I wanted to find which of 8 crystals of the Cu3Au type has a Fermi velocity of 5.3 ×10⁵ m/s, within 0.2 ×10⁵ m/s, calculating the Fermi velocity for one candidate at a time with PW91 in FLEUR. The crystal structures were relaxed beforehand with PBEsol. I list the candidates with their mean atomic mass, which was available before the search.

| candidate | mean atomic mass (u) |
|---|---|
| PdRu3 | 102 |
| Ni3Pt | 93 |
| YIn3 | 108 |
| Fe3Ni | 57 |
| NiCu3 | 62 |
| NiMo3 | 87 |
| CoCu3 | 62 |
| IrRu3 | 124 |

Among crystals of the Cu3Au type, earlier results indicate that a higher mean atomic mass usually comes with a higher Fermi velocity. This tells me which candidate to try.

I began with Ni3Pt, whose Fermi velocity I calculated as 2.6 ×10⁵ m/s.

Since the value falls short of the target, I took IrRu3, whose mean atomic mass is higher at 124 u. The result was 6.7 ×10⁵ m/s.

A straight line through the last two results puts the target at a mean atomic mass of about 113 u. Of the remaining candidates, YIn3 comes nearest (108 u), and it gave 7.3 ×10⁵ m/s.

Against the rule of thumb, YIn3 moved away from the target. Since the mean atomic mass does not decide everything, I carried on. Since the value exceeds the target, I took PdRu3, whose mean atomic mass is lower at 102 u. The result was 5.2 ×10⁵ m/s.

This crystal is the one I was looking for.